### Crystals of three elements with a prescribed Young's modulus

The target is a Young's modulus of 155 GPa, within 10 GPa, among 16 crystals of three elements. Each candidate is calculated in turn with PET-OMAD-S, using UPET. Earlier calculations give the mean nearest-neighbour distance of each candidate, as listed below.

\begin{tabular}{lrr}
\hline
candidate & structure & mean nearest-neighbour distance (Å) \\
\hline
NbWMo2 & P2/m & 2.732 \\
LaCu2Si2 & Fmmm & 2.548 \\
K4TiSe4 & P-43m & 2.779 \\
LaPd2Pb & P4/mmm & 3.050 \\
GaAl3As4 & Pm-3m & 2.629 \\
Al3PtRh2 & Cmmm & 2.592 \\
TiCu6Mo & Pmm2 & 2.518 \\
Ba2HgH6 & I4/mmm & 2.229 \\
Nb4C3N2 & C2/m & 2.134 \\
CdAg5Ge2 & Pmm2 & 2.851 \\
Y5AuTe4 & I4/m & 2.934 \\
Ti3InC & Pm-3m & 2.273 \\
ZrTa2B6 & R-3m & 2.002 \\
La2PTe & P4/mmm & 3.099 \\
W3Si4Ge2 & Fmm2 & 2.603 \\
Zr4C3O & Cmmm & 2.297 \\
\hline
\end{tabular}

Among crystals of three elements, a larger mean nearest-neighbour distance has mostly gone with a lower Young's modulus in earlier results, and the search uses this to choose. The first candidate is K4TiSe4, with a Young's modulus of 23 GPa. The value is below the target. A candidate with a smaller mean nearest-neighbour distance, TiCu6Mo at 2.518 Å, gives 175 GPa. A straight line through the last two results puts the target at a mean nearest-neighbour distance of about 2.552 Å. Of the remaining candidates, LaCu2Si2 comes nearest (2.548 Å) and gives 159 GPa. This crystal matches the target of 155 GPa and is the one that was looked for. The search ends after three runs.